Candidates: 12 crystals that contain selenium. Wanted: a mean nearest-neighbour distance of 2.39 Å, allowing 0.01 Å. Each is calculated in turn with r2SCAN in the unnamed plane-wave code.

The mean atomic mass of each candidate is already known:

| candidate | mean atomic mass (u) |
|---|---|
| Sc2SeO2 (I4/mmm) | 40 |
| GeSnTeSe (P4/mmm) | 99 |
| MgCd2Se3 (Cmc2_1) | 81 |
| SnSeS (Imma) | 77 |
| ZnAlCuSe3 (Cm) | 65 |
| YCuSeO (P4/nmm) | 62 |
| Na3TaSe3S (R3m) | 65 |
| ZrHf3Si4Se2S2 (I4mm) | 80 |
| Zn3SeS2 (Imm2) | 57 |
| In4CdAs4Se (R3m) | 95 |
| CdHgSeS (P3m1) | 106 |
| Cd3TeSe2 (P3m1) | 104 |

Earlier results for crystals that contain selenium show that those with a higher mean atomic mass mostly have a larger mean nearest-neighbour distance. Used this to choose the next candidate.

The first crystal calculated is MgCd2Se3, giving 2.60 Å. The value is too high, so the next pick has a lower mean atomic mass. Zn3SeS2, with 57 u, gives 2.35 Å. From a linear estimate the target should lie at a mean atomic mass of about 61 u. The nearest candidate still untried is YCuSeO, at 62 u, which gives 2.37 Å. Result below target. Next candidate ZnAlCuSe3, whose mean atomic mass of 65 u is higher. It gives 2.39 Å. This crystal meets the target of 2.39 Å. Search ended after four runs.